Search over strain along [110] under uniaxial stress for a chosen volume per atom of AlInHgTe4 (I-4)

Target: a volume per atom of 32.90 Å³ for AlInHgTe4 (I-4), within 0.03 Å³. Calculations with PBEsol in GPAW 26.7.0 search over strain along [110] under uniaxial stress. Only the settings -1.2, 0, +1.2 and +2.4 % are available for runs.

The search starts at 0 % and gets 32.68 Å³.

Because stretching a crystal usually gives it more volume, a value that is too low points to +1.2 %. That setting gives 32.89 Å³. This is within tolerance of the target, 32.90 Å³, and the search ends after two runs.